# Selecting from crystals of three elements by transverse speed of sound

Target: a transverse speed of sound of 3.08 km/s ± 0.10 km/s, sought among 11 crystals of three elements. Each candidate is a separate GFN1-xTB calculation in tblite.

The candidates and their previously known mean atomic mass are listed here.

```
candidate  structure  mean atomic mass (u)
Ga5BAs6         P3m1                    67
Al4AsP3         Amm2                    34
ScGa3N4        Pm-3m                    39
Si3Ge2Sn          Cm                    58
Si5GeSn2        Cmm2                    56
B3AsP2          Imm2                    28
Si2GeC         P-4m2                    35
GaInAs2        P-4m2                    84
Al8As5P3          P2                    43
GaB4N5           R3m                    18
Si2Ge3Sn       I-4m2                    65
```

For crystals of three elements, earlier results link a higher mean atomic mass to a lower transverse speed of sound in most cases, so candidates were chosen with this in mind.

1. The search begins with GaInAs2, whose transverse speed of sound comes out at 1.85 km/s.
2. Too low. Moving to a lower mean atomic mass, the search takes Si2Ge3Sn, at 65 u, which returns 2.67 km/s.
3. On a linear estimate the target corresponds to a mean atomic mass of about 55 u. Among those left, Si5GeSn2 lies closest with 56 u. Its result is 2.83 km/s.
4. Taking the last two results as points on a straight line places the target at a mean atomic mass near 42 u. With 43 u, Al8As5P3 is the nearest remaining candidate. It gives 3.13 km/s.

Target reached: Al8As5P3 gives 3.13 km/s, after four runs in total.